Goal: find the pressure at which the band gap of SiO2 (P3_121) reaches 6.48 eV, within 0.03 eV. Calculations with WC in ABINIT 10.8.3 are used to answer this. For the structures, a prior LDA relaxation was used. We can run at 0, 3, 6, 9 and 12 GPa, with nothing in between.

Starting point 0 GPa yields 5.96 eV. Undershoot on run one, taken at the limit of the settings. Moving inward to 6 GPa, the value is 6.29 eV. From the last two runs, a linear estimate gives roughly 9.5 GPa. The closest setting that can be run is 9 GPa, and it yields 6.40 eV. Fitting a straight line to the last pair of runs points to about 11.2 GPa. At 12 GPa, the nearest setting on offer, the result is 6.49 eV. This meets the tolerance. Search finished.